For Zn2SeS (P-4m2), the biaxial strain in the (001) plane required for a volume per atom of 21.951 Å³ within 0.040 Å³ is located by successive Stillinger-Weber runs in LAMMPS 22 Jul 2025. Calculations are available only at the following settings: 0, +1, +2 and +3 %.

Starting at 0 %, the calculation returns 21.478 Å³.
It is known that stretching a crystal usually gives it more volume. As the value so far is too low, the search moves to +2 %, which gives 21.864 Å³.
Since the previous step was too small, the next setting is +3 %, with 22.052 Å³.
No available setting reproduces 21.951 Å³ within the tolerance. The results for +2 % and +3 %, which are neighbours, lie on either side of it. Of the two, +2 % is closer, at 21.864 Å³. A linear estimate between them gives about +2.5 %.